This section looks among 11 crystals that contain iron for one whose longitudinal speed of sound lies within 0.1 km/s of 4.8 km/s. Each candidate was calculated in turn with PET-OMat-S in UPET.

I list below the mean nearest-neighbour distance of the candidates, as known from earlier calculations.

| candidate | mean nearest-neighbour distance (Å) |
|---|---|
| Al2FeBiO6 (R3) | 1.9585 |
| FeRu (CsCl type) | 2.5628 |
| MnFe2Co5Pt2 (P4mm) | 2.4712 |
| Fe3Si (Fm-3m) | 2.4159 |
| MnFeCo2 (C2/m) | 2.4531 |
| BaFe2PbO6 (P4/mmm) | 2.1405 |
| V3Fe3Co2 (P-4m2) | 2.4607 |
| Fe12SnPbBi2 (P-6m2) | 2.5543 |
| FeCo2Pt3 (C2/m) | 2.6627 |
| Al3Fe4Ni (Cmmm) | 2.4579 |
| Fe4Te3S5 (R3) | 2.3487 |

Among crystals that contain iron, a larger mean nearest-neighbour distance has mostly gone with a lower longitudinal speed of sound in earlier results. This guided the choice of candidates.

A first calculation for Fe12SnPbBi2 gave 3.8 km/s. The value was too low. Fe3Si has a smaller mean nearest-neighbour distance (2.4159 Å) and gave 6.5 km/s. From the last two results, a linear estimate pointed to a mean nearest-neighbour distance of about 2.5030 Å. Among the remaining candidates, MnFe2Co5Pt2 was closest, with 2.4712 Å, and its result was 5.0 km/s. The search ended without a match. From the results so far and the rule that guided the search, the wanted crystal should have a mean nearest-neighbour distance between 2.4712 Å and 2.5543 Å, yet none of the untried candidates falls in that range. The closest result was that of MnFe2Co5Pt2, at 5.0 km/s.